**Which of the crystals of space group Pmn2_1 has the wanted minimum optical phonon frequency**

Of 9 crystals of space group Pmn2_1, one is sought whose minimum optical phonon frequency is 25 cm⁻¹, within 3 cm⁻¹. Runs use SevenNet-0+D3(BJ) in SevenNet, one candidate after another. Below are the candidates and their already known mean atomic mass.

```
candidate  mean atomic mass (u)
Sb2SeSI2                  101.4
MgZnO2                     30.4
GePbO4                     57.3
AlAuSe2                    95.5
BiSbS2I2                  108.1
ZrGeO4                     38.0
MgZnTe2                    86.2
Sb4Se3S3                   82.0
MgZnSe2                    61.9
```

In earlier results for crystals of space group Pmn2_1, the minimum optical phonon frequency was mostly lower where the mean atomic mass was higher. This rule, limited to crystals of space group Pmn2_1, informs the selection.

Starting with MgZnTe2, the result is 37 cm⁻¹. That is too high, so next comes a crystal with a higher mean atomic mass: AlAuSe2, at 95.5 u. It gives 30 cm⁻¹. On a linear estimate the target needs a mean atomic mass of about 102.1 u. Among the remaining candidates, Sb2SeSI2 is closest at 101.4 u. Its result is 24 cm⁻¹. The answer is Sb2SeSI2, at 24 cm⁻¹. Three runs were needed.